This part looks for the biaxial strain in the (001) plane that gives ScTaO4 (P2_1/c) a minimum direct gap of 4.66 eV, within 0.02 eV. All runs use LAK in VASP. All calculations start from structures relaxed with PBE. The workflow supports runs at -3.6, -2.4, -1.2 and 0 % and at no other settings.

At 0 %, the first run gives 4.35 eV. A first run at the outermost setting gave a value that was too low. The only way to go from there is toward the other end, so we tried -2.4 % next and got 4.55 eV. Following a straight line through the last two runs, the target falls at about -3.7 %. So the next run is at -3.6 %, the nearest available setting, giving 4.66 eV. This is close enough to the target of 4.66 eV, and the search ends after three runs.